We looked among 11 films with (11-20) faces for one whose electron affinity came to 3.6 eV, within 0.1 eV, calculating one candidate after another with HSE06 in VASP. The calculations started from structures that had already been relaxed with PBE. For each candidate, the band gap was known from previous calculations. These values are collected in the following table.

```
candidate          crystal structure    film  band gap (eV)
Sn2SeS(11-20)                   R-3m   8.4 Å          1.459
Ga2In2AsP3(11-20)                R3m   4.1 Å          2.528
Al2AsP(11-20)                    R3m   6.0 Å          0.979
Na3I2Cl(11-20)                 P-3m1   8.8 Å          4.396
MgZnO2(11-20)                    R3m   8.2 Å          3.396
Al4GaP5(11-20)                   R3m   5.8 Å          1.141
AlGaSbP(11-20)                  P3m1   6.2 Å          1.123
MnCdS2(11-20)                    R3m   8.2 Å          2.223
SrMg2N2(11-20)                 P-3m1   7.3 Å          1.491
InSb(11-20)                 wurtzite  11.7 Å          1.201
AlInP2(11-20)                    R3m   8.1 Å          2.177
```

Among films with (11-20) faces, a larger band gap had mostly gone together with a smaller electron affinity in earlier results. The search made use of this.

1. The calculation for AlInP2(11-20), the first candidate, gave 3.8 eV.
2. Too high, and the search moved to a larger band gap, choosing Ga2In2AsP3(11-20) (2.528 eV), which gave 3.4 eV.
3. Joining the last two results with a straight line suggested a band gap near 2.353 eV. MnCdS2(11-20), at 2.223 eV, was the nearest remaining choice and gave 3.6 eV.

With that result, the search had found its crystal after three runs.